Here I look among 8 crystals of space group R3m that contain palladium for one with a maximum zone-centre phonon frequency without LO shift of 273.9 cm⁻¹ within 7.0 cm⁻¹, calculating each candidate in turn with PET-OMat-S in UPET.

The table lists the mean atomic mass, which I already have for all candidates.

```json
[
  {"candidate": "AgPdPt4Sn2", "mean atomic mass (u)": 154.0},
  {"candidate": "SrZrPd2P2", "mean atomic mass (u)": 75.6},
  {"candidate": "Mn2NiPdSb2", "mean atomic mass (u)": 86.4},
  {"candidate": "AlFe4Pd2Bi", "mean atomic mass (u)": 84.0},
  {"candidate": "Ni2PdRu2Si10", "mean atomic mass (u)": 47.1},
  {"candidate": "Li4In2CoPd", "mean atomic mass (u)": 52.8},
  {"candidate": "FeCo2Pd2", "mean atomic mass (u)": 77.3},
  {"candidate": "SrZrPd2Bi2", "mean atomic mass (u)": 134.9}
]
```

Among crystals of space group R3m that contain palladium, a higher mean atomic mass has mostly gone with a lower maximum zone-centre phonon frequency without LO shift in earlier results, and this guides my choice.

I start with Mn2NiPdSb2, whose maximum zone-centre phonon frequency without LO shift comes out as 220.8 cm⁻¹. The value is too low, so the next candidate is Li4In2CoPd, with a lower mean atomic mass of 52.8 u. It yields 384.0 cm⁻¹. A linear estimate from the last two results gives a mean atomic mass of about 75.5 u. The closest remaining candidate is SrZrPd2P2 (75.6 u), which yields 247.4 cm⁻¹. Answer: no match found. Going by the results so far and the rule I followed, the mean atomic mass of the wanted crystal should lie between 52.8 u and 75.6 u. No untried candidate falls in this interval. The nearest value came from SrZrPd2P2, with 247.4 cm⁻¹.